At which biaxial strain in the (001) plane does the in-plane stress of BaHf2PbO6 (P4/mmm) come to -7.3 GPa, within 0.6 GPa? Calculations with PBEsol, run in VASP 6.6.1, are used to settle this. Calculations are limited to a fixed set of settings, namely -1.6, -0.8, +0.8 and +1.6 %.

Starting at +0.8 %, the workflow obtains 3.0 GPa. The value obtained so far is too high. Because more stretching needs more tensile stress, the search moves to -0.8 %, which gives -3.3 GPa.

From the last two points, a linear estimate places the target at roughly -1.82 %. The run at -1.6 %, the closest setting on offer, returns -6.9 GPa. This meets the target within the allowed tolerance, and the search ends with three runs in total.